The biaxial strain in the (010) plane is sought at which the volume per atom of AuSn4 (Ccce) comes to 25.049 Å³, to within 0.030 Å³. Runs use SCAN with VASP. The answer is limited to the computed settings, which are -0.75, 0, +0.75 and +1.5 %.

First run: 0 %, giving 25.217 Å³.

So far the value is too high. It is known that stretching a crystal usually gives it more volume. Accordingly -0.75 % is tried next and yields 25.057 Å³.

This value is close enough to 25.049 Å³, so no further runs are needed. Total: two runs.